Target for this search: a Debye temperature of 498.47 K, within 10.00 K, among 12 crystals of space group Pm. Candidates are calculated in turn with MACE-MPA-0 in MACE 0.3.16.

Each candidate's volume per atom, taken from earlier calculations, appears in the following table.

| candidate | volume per atom (Å³) |
|---|---|
| PtIr2RuSi4 | 14.54 |
| MgZnGa2In2O8 | 12.15 |
| CoNiPd2Si4 | 13.32 |
| Pt3IrSi2Ge2 | 15.78 |
| HfSi2GeO8 | 9.51 |
| Ga2In2SbAs2P | 27.39 |
| Si3Sn3N8 | 13.64 |
| ZrNb3C2N2 | 11.69 |
| NiPdPt6Si8 | 14.79 |
| NiPdIr2SiGe3 | 15.12 |
| AlGa3P2N2 | 15.50 |
| Sb3As5Te6 | 28.78 |

Guiding the choice is a rule from earlier results for crystals of space group Pm: as volume per atom rises, Debye temperature mostly falls.

The search begins with AlGa3P2N2, which gives 424.00 K. Since the result is too low, MgZnGa2In2O8 is chosen next for its smaller volume per atom of 12.15 Å³, and it gives 456.31 K. The value lies below the target. A candidate with a smaller volume per atom is needed. HfSi2GeO8, at 9.51 Å³, gives 750.10 K. From the last two results, a straight line points to a volume per atom of about 11.77 Å³. Closest to that is ZrNb3C2N2, with 11.69 Å³, which gives 504.54 K. The search is complete after four runs, since this crystal meets the target.